The thickness of a film with (11-20) faces required for a chosen ionisation energy in GaInSb2 (R3m)

Our task is to locate the thickness of a film with (11-20) faces that brings the ionisation energy of GaInSb2 (R3m) to 4.986 eV, within 0.020 eV, by means of LDA calculations in CP2K. It should be mentioned that the crystal structures had been relaxed with PBEsol before these values were calculated. Only the settings 4.5, 6.7, 8.9 and 11.2 Å may be used for runs. Intermediate values are not accessible.

Starting at 11.2 Å, we obtain 4.667 eV. The first run was placed at one end of the range of settings, and its result came out too low. Only settings on one side are left to try, so the search moves to 8.9 Å, which gives 4.718 eV.

We have moved the right way but have not yet gone far enough. A run at 6.7 Å gives 4.762 eV. The change was in the right sense but too small. The next run is therefore made further on, at 4.5 Å, and gives 4.977 eV. This agrees with the target within the tolerance, and the search concludes.